## Finding the thickness of a film with (100) faces that gives AlGa4As5 (I-4) a chosen band gap

For AlGa4As5 (I-4), we search for the thickness of a film with (100) faces that brings the band gap to 0.93 eV, accepting any result within 0.04 eV. All runs use PBEsol in Quantum ESPRESSO. Runs are available at 4.5, 9, 13.5 and 18 Å and at no other settings.

The search opens with a run at 9 Å, which gives 0.80 eV.
Since the result is below the target and one run gives no direction, we add a run at 18 Å, which yields 0.92 eV.
With this result inside the tolerance, we stop after two runs.